At which share of Sn replaced by Ti does the formation energy of SnO2 (Pa-3) come to -2.1289 eV/atom, to within 0.0600 eV/atom? This question is addressed through PBE calculations carried out in Quantum ESPRESSO. Calculations can be carried out only at the following settings: 0, 25, 50, 75 and 100 %.

The initial run was made at 25 % and produced -1.8315 eV/atom. The value exceeds the target, but from one run it cannot be told which way to go. A second calculation at 50 % was carried out for this reason and yielded -2.1548 eV/atom. The tolerance is met, and the search is accordingly closed. If the runs are interpolated, -2.1289 eV/atom exactly is expected at approximately 48.0 %.